Which of 10 crystals that contain calcium has a formation energy of -1.2400 eV/atom, within 0.0800 eV/atom? To answer this, we calculate the formation energy of one candidate after another with PBEsol in the unnamed plane-wave code. The volume per atom of each candidate is known from earlier calculations and is listed in the following table.

| candidate | structure | volume per atom (Å³) |
|---|---|---|
| CaLa2SiO6 | R-3 | 12.207 |
| Ca3Zn2CdSe3S3 | P31m | 27.209 |
| Ca2Mn3O8 | C2/m | 11.316 |
| CaLi2 | P6_3/mmc | 27.147 |
| CaTiAsCl | Pmm2 | 22.660 |
| SrCaNb2O6 | P4/mmm | 12.793 |
| Sr2Ca2Bi2O | Imm2 | 28.567 |
| Ca3ZrOsO7 | I4mm | 13.048 |
| Ba2Sr2CaO5 | Cm | 17.724 |
| Ca2MgN2 | Cc | 15.846 |

The choice is guided by a tendency seen in earlier results for crystals that contain calcium: a larger volume per atom mostly goes with a higher formation energy.

The first calculation, for Ba2Sr2CaO5, yields a formation energy of -2.7170 eV/atom. Too low a value calls for a larger volume per atom. The next candidate is Ca3Zn2CdSe3S3, at 27.209 Å³, and it yields -1.2318 eV/atom. The value is within the tolerance of the target, and this crystal is the one sought.